Finding the strain along [001] under uniaxial stress that gives Mn2Co3Ni3 (P-4m2) a chosen mean nearest-neighbour distance

This section searches for the strain along [001] under uniaxial stress that gives Mn2Co3Ni3 (P-4m2) a mean nearest-neighbour distance of 2.4829 Å, within 0.0010 Å, using PBE in VASP. The available settings are -1, 0, +1 and +2 %. Calculations at any other setting cannot be requested.

We start at +1 % and obtain 2.4918 Å. So far the result is too high, and stretching a crystal usually moves its atoms apart. The search therefore moves to -1 %, on the side that corrects this, and obtains 2.4766 Å. Fitting a straight line to the last two runs places the target at about -0.2 %. We take 0 %, the nearest available setting, which yields 2.4835 Å. The result is within the tolerance, which ends the search.

The runs from this workflow are gathered in the table below, in the order of execution.

| strain (%) | mean nearest-neighbour distance (Å) |
|---|---|
| 1 | 2.4918 |
| -1 | 2.4766 |
| 0 | 2.4835 |